A scan over the strain along [010] under uniaxial stress to reach a wanted minimum direct gap for Nb2O5 (P2/m)

This search asks which strain along [010] under uniaxial stress gives Nb2O5 (P2/m) a minimum direct gap of 2.45 eV, within 0.01 eV. The calculations are done with PBE in CP2K 2026.2. Runs can be done at -3, -2, -1 and 0 %, but not at any setting in between or beyond.

We start at −3 % and get 2.49 eV. Starting at one end of the range gave a value above what we want. From here the search can only go one way, so we try −1 %. The result is 2.45 eV. That falls close enough to 2.45 eV, and the search is done.